The pressure at which GaBN2 (R3m) reaches a target minimum direct gap

At which pressure does the minimum direct gap of GaBN2 (R3m) come to 3.58 eV, within 0.01 eV? We determine this with LDA in CP2K. The available settings are 0, 5, 10 and 20 GPa, and no others.

We start at 0 GPa and obtain 3.50 eV.

A first result below the target at the outermost setting leaves only one direction open. The search therefore turns to 5 GPa and finds 3.58 eV.

This lies within the tolerance of the target, so the search ends.